Screening crystals that contain tantalum for a target band gap

In this exercise we look among 9 crystals that contain tantalum for one with a band gap of 2.99 eV, within 0.10 eV. The band gap is calculated for one candidate at a time with PBE in CP2K. The structures entering these calculations come from an earlier relaxation with LDA. We can use the mean atomic mass, which is already known for all candidates, and which the table below lists.

```
candidate    structure  mean atomic mass (u)
TaV2N3           P-6m2                  54.1
TiTaGe2           Amm2                  93.5
Ta2Nb2Bi3As         C2                 156.2
TaNbCu2O6          R32                  49.7
Li2TaNbO6          R-3                  38.4
TaW2N3           P-6m2                  98.4
ScTaGe2O6        Fm-3m                  46.7
Sr2TaBiO6         I4/m                  66.1
TaInGe2O6        Fm-3m                  53.7
```

The choice of candidates is guided by earlier results for crystals that contain tantalum, in which a higher mean atomic mass mostly comes with a smaller band gap.

The first candidate is TaV2N3, and the calculation gives 0.00 eV.

Since we are below the target, the next candidate should have a lower mean atomic mass. We choose Li2TaNbO6, whose mean atomic mass is 38.4 u, and get 2.97 eV.

This matches the target of 2.99 eV, so the search stops after two runs.